My aim was a crystal with a band gap of 4.762 eV, within 0.100 eV, chosen from 9 crystals of three elements. I calculated each candidate's band gap in turn with WC in GPAW. All structures were first relaxed with PBEsol, and the calculations start from those.

I started from the known mean atomic mass of each candidate:

<table>
<tr><th>candidate</th><th>structure</th><th>mean atomic mass (u)</th></tr>
<tr><td>Si2GeO6</td><td>C2</td><td>25.0</td></tr>
<tr><td>MgTa2O6</td><td>P4_2/mnm</td><td>53.6</td></tr>
<tr><td>GaBiN2</td><td>P-4m2</td><td>76.7</td></tr>
<tr><td>AlGaO3</td><td>I4/mcm</td><td>28.9</td></tr>
<tr><td>AlGa3P4</td><td>P3m1</td><td>45.0</td></tr>
<tr><td>TiGe3O8</td><td>C2/m</td><td>32.8</td></tr>
<tr><td>Li2AgSn2</td><td>I4_1/amd</td><td>71.8</td></tr>
<tr><td>Ca2PI</td><td>R-3m</td><td>59.5</td></tr>
<tr><td>GaAlAs2</td><td>P3m1</td><td>61.6</td></tr>
</table>

Among crystals of three elements, earlier results suggest that a higher mean atomic mass mostly goes with a smaller band gap. That gave me a way to choose. The first candidate is GaAlAs2, and its band gap comes out as 0.699 eV. That is too low, so next comes a crystal with a lower mean atomic mass: Si2GeO6, with 25.0 u. It gives 4.702 eV. This is the crystal I was looking for, and the search ends after two runs.